For VNi2 (Immm), the thickness of a film with (001) faces is sought at which the mean nearest-neighbour distance equals 2.4763 Å to within 0.0009 Å. The mean nearest-neighbour distance is calculated with PBEsol using VASP 6.6.1. It should be recorded that runs were possible at 7.5, 11.3, 15 and 18.8 Å and at no other settings.

The initial run at 7.5 Å returned 2.4584 Å. Since the first run already sat at the end of the range and fell short of the target, the only settings left to test are on the opposite side. Setting 11.3 Å was taken next and gave 2.4731 Å. The direction was correct but the step too small. Continuing to 15 Å gave 2.4735 Å. The last step went in the right direction but not far enough. The next run, at 18.8 Å, gave 2.4767 Å. This result falls within the accepted tolerance around the target of 2.4763 Å. No further setting was tested.